The aim is to locate the biaxial strain in the (0001) plane for which the density of Zn7Se3S4 (R3m) comes to 4.67 g/cm³ within 0.02 g/cm³, using PBEsol in VASP. The choice is restricted to -2.4, -1.2, 0, +1.2 and +2.4 %, since those are the only settings at which runs can be made.

The search begins at 0 %, which gives 4.75 g/cm³. Because stretching a crystal usually lowers its density, a result that is too high points toward +1.2 %. Running that setting gives 4.67 g/cm³. That is within the tolerance of the target, so the search stops here.